Band gap of MoSeS (single layer) as a function of biaxial strain in its plane

The band gap of MoSeS (single layer) was to be brought to 1.150 eV, within 0.020 eV, by choice of the biaxial strain in its plane. The runs used r2SCAN in VASP 6.6.1. No runs were possible between or beyond the listed settings, which were 0, +0.5, +1 and +2 %.

The search began at 0 %, which gave 1.586 eV. With the first run already at the end of the available settings and its result too high, only one side was left to search. The run at +0.5 % followed and gave 1.476 eV.

From the last two runs, a linear estimate pointed to about +1.98 %. At +2 %, the nearest setting available, the result was 1.158 eV. The value lay within the tolerance, which ended the search.